A screen of crystals of two elements by shear modulus

Which of 9 crystals of two elements has a shear modulus of 71.73 GPa, within 5.00 GPa? The shear modulus is calculated with r2SCAN in the unnamed plane-wave code, one candidate at a time.

Earlier calculations give the mean nearest-neighbour distance for every candidate, as listed below.

| candidate | mean nearest-neighbour distance (Å) |
|---|---|
| TaMo (CsCl type) | 2.7847 |
| Y2C (R-3m) | 2.4859 |
| MoSi2 (I4/mmm) | 2.5852 |
| Zr5Sn3 (P6_3/mcm) | 2.9150 |
| Ti3Ag (Cu3Au type) | 2.8841 |
| ThPt2 (cubic Laves) | 2.9165 |
| SnO2 (Pbcn) | 2.0350 |
| VRu3 (Cu3Au type) | 2.6694 |
| BaGa2 (P4/nmm) | 2.9463 |

To choose among the candidates, we use what earlier results for crystals of two elements show: a larger mean nearest-neighbour distance mostly comes with a lower shear modulus.

For BaGa2, the first candidate, the calculated shear modulus is 19.60 GPa. That is too low, so the next candidate has a smaller mean nearest-neighbour distance: VRu3, with 2.6694 Å. It gives 145.96 GPa. The last two points, on a straight line, reach the target at a mean nearest-neighbour distance near 2.8321 Å. The nearest candidate still untried is TaMo (2.7847 Å), which gives 74.70 GPa. This crystal is the one that was looked for, so the search ends here.